This search goes through 12 crystals that contain aluminium one at a time, calculating the band gap with HSE06@PBE in GPAW, until one reaches 3.7 eV within 0.2 eV. Before the calculations, the structures were relaxed using r2SCAN. The candidates with their known mean atomic mass:

| candidate | mean atomic mass (u) |
|---|---|
| AlInAs2 (I-42d) | 72.9 |
| LuYAl2O6 (R32) | 41.4 |
| AlInPO5 (P1) | 31.6 |
| AlGaCdSe4 (I-4) | 75.0 |
| LaAlO3 (R-3c) | 42.8 |
| LaYAl2O6 (I-42m) | 37.8 |
| Al6AsN5 (Cm) | 25.6 |
| AlGa4InP6 (P3m1) | 50.5 |
| Li4AlGa3O8 (P1) | 24.5 |
| ZrAl2PbO6 (R32) | 44.8 |
| K2NaAlF6 (Fm-3m) | 24.2 |
| Al2GaBSb4 (Cm) | 77.7 |

For crystals that contain aluminium, earlier results show that a higher mean atomic mass mostly goes with a smaller band gap. The choice of candidate follows this.

First up is LaAlO3: its band gap comes out at 5.7 eV. Above the target, hence a higher mean atomic mass: AlGa4InP6, with 50.5 u, gives 1.8 eV. Linearly, the target should lie at a mean atomic mass of about 46.7 u. The nearest remaining crystal is ZrAl2PbO6 (44.8 u), which gives 3.6 eV. This is the crystal sought, so the search ends here.